The aim is to find the share of Hg replaced by Pb at which the mean nearest-neighbour distance of HgSe (zinc blende) reaches 2.7377 Å, within 0.0100 Å. Calculations with PBEsol in VASP are used to answer this. Calculations are available only at the settings 0, 25, 50, 75 and 100 %.

The first run, at 25 %, gives 2.7070 Å.

The value is below the target, and one result alone does not indicate the direction to go. A second run at 50 % gives 2.7432 Å.

That result is within the tolerance, and the search is complete after two runs.